Among 10 crystals that contain bismuth, one with a band gap of 0.620 eV to within 0.070 eV was sought. Candidates were calculated one at a time with LDA in FLEUR MaX-R8.1. The geometries used here come from an earlier relaxation with PBE+D3(BJ). Each candidate's mean atomic mass, known before the search, is shown below.

| candidate | mean atomic mass (u) |
|---|---|
| AuBiO2 (P4mm) | 109.5 |
| BiTe (R-3m) | 168.3 |
| InBiSe3 (R3m) | 112.1 |
| PtBi2 (I4/mmm) | 204.3 |
| Bi4TeSe2 (C2/m) | 160.2 |
| Bi4TeS5 (C2/m) | 112.4 |
| BiSCl (Pnma) | 92.2 |
| Bi6TeSe5 (P3m1) | 148.0 |
| BiSbI3Cl3 (P3) | 102.2 |
| CuBiCl4 (C2/m) | 69.1 |

Since, for crystals that contain bismuth, a higher mean atomic mass has mostly been found together with a smaller band gap, this trend served as a guide for the choice.

Calculation starts with BiSCl, which gives 1.652 eV. As the value is above the target, Bi6TeSe5 is chosen next for its higher mean atomic mass of 148.0 u, and it gives 0.000 eV. A linear estimate from the last two results places the target near a mean atomic mass of 127.1 u, so Bi4TeS5, at 112.4 u the closest among those left, is calculated next. It yields 0.506 eV. The linear estimate based on the last two results is a mean atomic mass of about 104.4 u. Of the candidates not yet calculated, BiSbI3Cl3 (102.2 u) lies nearest and yields 2.050 eV. From a straight line through the two most recent results, the target corresponds to a mean atomic mass of roughly 111.6 u. The nearest remaining candidate, InBiSe3 (112.1 u), gives 0.557 eV. This matches 0.620 eV within the tolerance, and the search ends with this crystal.